Screening crystals of four elements for a target band gap

Here the question is which of 11 crystals of four elements reaches a band gap of 1.767 eV, give or take 0.100 eV. The band gap is computed for one candidate at a time, with optB88-vdW in VASP. The atomic positions and cell shapes had already been relaxed with PBE, not with the method used for these calculations. The mean atomic mass of each candidate is already known and is listed below.

| candidate | mean atomic mass (u) |
|---|---|
| Ba2TaBiO6 (Fm-3m) | 76.06 |
| LiIn2CuTe4 (I-4) | 101.32 |
| Li3Be4AgP4 (I4mm) | 24.05 |
| La3Sn2N3O4 (Immm) | 63.35 |
| PdPt3Si3Ge (Pm) | 106.07 |
| ZrTaAlC (P-6m2) | 77.79 |
| Hf3CoPd2Ge3 (Amm2) | 113.90 |
| KScCd2F8 (Cm) | 38.40 |
| Ti2SnPb3O9 (P4/mmm) | 65.34 |
| Sr3Ti2SnO9 (P4/mmm) | 41.42 |
| Mn3Ni3AsP2 (P-62m) | 53.08 |

Earlier results for crystals of four elements show that those with a higher mean atomic mass mostly have a smaller band gap, and we use this to guide the choice.

1. The first candidate is KScCd2F8, and its band gap comes out as 3.598 eV.
2. Since the result is above the target, the next candidate should have a higher mean atomic mass. We choose ZrTaAlC (77.79 u), which gives 0.000 eV.
3. We next take La3Sn2N3O4, whose mean atomic mass of 63.35 u is closest to the linear estimate of 58.45 u from the last two results. It gives 1.101 eV.
4. A linear estimate from the last two results places the target near a mean atomic mass of 54.62 u. The nearest remaining candidate is Mn3Ni3AsP2 (53.08 u), which yields 0.000 eV.
5. This goes against the rule: Mn3Ni3AsP2 is further from the target, not closer. The mean atomic mass evidently does not decide everything, and the search goes on. Because the last result is too low, the next choice is Sr3Ti2SnO9, a crystal with a lower mean atomic mass (41.42 u). It gives 1.838 eV.

With this result inside the tolerance, the search stops here, after five runs.